Search over share of Ge replaced by Si for a chosen Young's modulus of ZnGeP2 (P-4m2)

Search over share of Ge replaced by Si for ZnGeP2 (P-4m2): the Young's modulus should come to 102 GPa within 1 GPa. Calculations: MACE-MPA-0, MACE. Calculations can be done at 0, 33.3, 66.7 and 100 % only.

Starting at 33.3 %, the result is 92 GPa. This is too low, but one point gives no direction. Trying 66.7 %, which gives 98 GPa. On a straight line through the last two runs, the target falls at about 89 %. The run at 100 %, closest to that, gives 104 GPa. The search ends without a match. 66.7 % and 100 % are neighbours among the available settings, and their results bracket 102 GPa without either falling within the tolerance. Closest is 100 %, with 104 GPa. Linear interpolation puts the target at about 89 %.

Each run from the text above is listed below in the sequence in which it was done.

```
share replaced (%)  Young's modulus (GPa)
33.3                                   92
66.7                                   98
100                                   104
```